### Tuning the density of HfTiV4H8 (I-4) by pressure

Sought: the pressure that gives HfTiV4H8 (I-4) a density of 7.14 g/cm³ ± 0.03 g/cm³. Method: PET-OMAD-S. Program: UPET. Calculations are available only at 0, 4, 8 and 16 GPa.

The first run, at 16 GPa, gives 7.40 g/cm³. It is known that pressure raises the density. As the value so far is too high, the search continued with 4 GPa. The result was 6.99 g/cm³. The straight line through the previous two results meets the target at roughly 8.4 GPa, so the next run is at 8 GPa, the closest setting available. It gives 7.13 g/cm³. This meets the target within the tolerance. No further runs were made.